# Share of F replaced by Cl needed for a given maximum zone-centre vibration frequency in LuYF6 (Fm-3m)

At which share of F replaced by Cl does LuYF6 (Fm-3m) reach a maximum zone-centre vibration frequency of 513 cm⁻¹, within 20 cm⁻¹? Runs with PET-MAD-S 1.6 in UPET answer this. The available settings are 33.3, 50, 83.3 and 100 %, and no others can be run.

First run at 33.3 % gives 579 cm⁻¹. Run one sat at the edge of the available settings and came out too high. With one side left to search, 83.3 % is next. Result: 460 cm⁻¹. The last two runs put the target at about 61 % on a straight line. The closest setting, 50 %, gives 548 cm⁻¹. No setting meets the target. 50 % and 83.3 % are neighbours, and 513 cm⁻¹ lies between their results, but neither result is within tolerance. The closest is 50 % at 548 cm⁻¹. A straight line between the two results reaches 513 cm⁻¹ at about 63 %.